In this exercise we ask at which biaxial strain in the (100) plane the mean nearest-neighbour distance of CrN (I4/mmm) reaches 2.01 Å, within 0.01 Å. We answer it with PBEsol calculations in VASP. The available settings are limited to -2.4, -1.2, 0, +1.2 and +2.4 %.

Run one is at 0 % and yields 2.03 Å. The current value is too high, and stretching a crystal usually moves its atoms apart. Both together point to −1.2 % as the next setting. Running it gives 2.01 Å. This is within the tolerance, so the search ends here.